Picking from crystals of space group R3 that contain oxygen the crystal closest to a target minimum direct gap

Which of these 11 crystals of space group R3 that contain oxygen has a minimum direct gap of 3.338 eV, within 0.050 eV? We find out by calculating one candidate after another with LDA in GPAW. All structures were first relaxed with r2SCAN. The calculations here then started from them.

The table lists the known mean atomic mass of each candidate.

| candidate | mean atomic mass (u) |
|---|---|
| BaScNbPbO6 | 57.8 |
| CsCdAs3O6 | 51.5 |
| Li2ZrWO6 | 38.5 |
| BaSrScNbO6 | 45.9 |
| LuAlGa2O6 | 43.7 |
| CsKSnH6O6 | 26.2 |
| NaTi2BiO6 | 42.4 |
| LuAl2GaO6 | 39.5 |
| YAl2GaO6 | 30.9 |
| CsZnAs3O6 | 47.2 |
| Mg2GeSnO6 | 33.6 |

For crystals of space group R3 that contain oxygen, earlier results point one way: a higher mean atomic mass mostly comes with a smaller minimum direct gap. The choice of candidate follows this. We start with CsKSnH6O6, which gives 3.526 eV. The result is above the target, so we move to a higher mean atomic mass. YAl2GaO6 has 30.9 u and gives 4.139 eV. YAl2GaO6 moves us away from the target instead of toward it. The mean atomic mass alone does not settle it. We go on searching. Since that is too high, we pick a crystal with a higher mean atomic mass, namely LuAlGa2O6 at 43.7 u. It gives 3.304 eV. This is the crystal that was sought, with a value matching 3.338 eV.